One candidate at a time, LAK calculations in VASP 6.6.1 are used to find which of 9 single layers reaches an ionisation energy of 6.236 eV, to within 0.100 eV. Relaxation of the structures had been done with PBEsol in advance. From earlier calculations, the band gap is available for every candidate. These values are tabulated below.

```
candidate   band gap (eV)
InBiBr6              3.64
BiSbI6               2.66
BiSbCl6              3.36
W2MoTe6              1.34
SnPHS3               2.48
PbO                  3.01
Al8Te2Se5S           2.31
HfSeS                1.24
BiSbBr6              3.02
```

In earlier results for single layers, the ionisation energy is mostly higher where the band gap is larger. This was taken as a guide for the search among single layers.

The first candidate is SnPHS3. Its ionisation energy comes out as 5.970 eV. Below target, hence a candidate with a larger band gap: BiSbI6 (band gap 2.66 eV) gives 6.267 eV. This crystal is the one sought, and the search ends here.